Screening crystals of space group I-4 by band gap

We search 10 crystals of space group I-4 for a band gap of 3.48 eV within 0.10 eV, computing one candidate at a time with WC in Quantum ESPRESSO 7.5. Before these calculations, another method, PBEsol, relaxed the structures.

You start from the known mean atomic masses of the candidates, listed below.

| candidate | mean atomic mass (u) |
|---|---|
| In2HgS4 | 79.78 |
| ZrSnSe4 | 87.64 |
| RbKTc2O8 | 37.21 |
| ZrSnS4 | 56.36 |
| ZrHfTiGeO8 | 43.18 |
| SrCaAu4O8 | 74.54 |
| In2HgTe4 | 134.38 |
| ZrHfGe2O8 | 45.25 |
| In2HgSe4 | 106.59 |
| ZrHf2TiO8 | 52.01 |

Among crystals of space group I-4, those with a higher mean atomic mass mostly have a smaller band gap in earlier results, and this guides our choice. The search begins with ZrSnS4. The calculation yields a band gap of 1.35 eV. To raise the value, you take RbKTc2O8, with a lower mean atomic mass (37.21 u), and obtain 3.54 eV. The value is close enough to 3.48 eV, so this crystal is the answer.